The aim is to find the biaxial strain in the (111) plane at which Ba2ZrPbO6 (Fm-3m) has a minimum direct gap of 2.92 eV, within 0.02 eV. Each run is an r2SCAN calculation in VASP. The search is limited to the settings -1.5, -0.75, 0, +0.75 and +1.5 %, since runs are possible there and nowhere else.

At 0 %, the first value is 2.78 eV.
The value lies below the target. Since the direction is not yet known, a second run follows at -1.5 %. It gives 2.97 eV.
Since the target falls between the values at -1.5 % and 0 %, the next setting is -0.75 %. It gives 2.88 eV.
Among the available settings, none hits the target. The results for -1.5 % and -0.75 % bracket 2.92 eV, and these two settings are neighbours. The better of them is -0.75 %, with 2.88 eV. By linear interpolation, the target would be reached at roughly -1.08 %.